Here I determine the share of Ga replaced by Al at which GaAs (zinc blende) reaches a band gap of 0.4 eV, within 0.1 eV, by calculation with AM05 in VASP 6.6.1. Only the following settings can be computed: 0, 25, 50, 75 and 100 %.

My first calculation is at 25 %, and the result is 0.8 eV.

This is too high, and one run does not tell me which way to go, so I try 50 %. It gives 1.0 eV.

The direction was wrong, so my next run is at 0 %, on the opposite side, giving 0.4 eV.

This is within the tolerance, so the search ends here after three runs.